Which of 11 crystals of space group Cm has a minimum direct gap of 0.807 eV, within 0.030 eV? To answer this, we calculate the minimum direct gap with rev-vdW-DF2 in VASP 6.6.1, one candidate at a time.

Earlier calculations already give the mean nearest-neighbour distance of each candidate, as listed in the table below.

| candidate | mean nearest-neighbour distance (Å) |
|---|---|
| SbP5 | 2.3071 |
| Mn2P2Se3S3 | 2.2035 |
| ZnSn7O8 | 2.1382 |
| Mo4Te7S | 2.6511 |
| CdGe2SnO4 | 1.9852 |
| ZnSn7S8 | 2.5609 |
| Sc3AlB2N6 | 1.7121 |
| ZnSn7Se8 | 2.7289 |
| Sn7PbO8 | 2.1650 |
| MoTeSe | 2.6059 |
| Bi2Te2S | 2.8533 |

Among crystals of space group Cm, earlier results show a general pattern: where the mean nearest-neighbour distance is larger, the minimum direct gap is mostly smaller. This helps guide the search. For the first candidate, Bi2Te2S, the minimum direct gap is 0.464 eV. That is too low, so the next candidate should have a smaller mean nearest-neighbour distance: ZnSn7S8, at 2.5609 Å. It gives 0.853 eV. Joining the last two results with a straight line points to a mean nearest-neighbour distance near 2.5955 Å. The closest remaining candidate is MoTeSe, at 2.6059 Å, which yields 0.887 eV. With MoTeSe, the value moved away from the target rather than towards it. The mean nearest-neighbour distance alone does not decide the outcome, so the search goes on. Since the value is too high, Mo4Te7S is calculated next for its larger mean nearest-neighbour distance of 2.6511 Å. The result is 0.807 eV. Since the result lies within the tolerance of the target, this is the crystal we were searching for.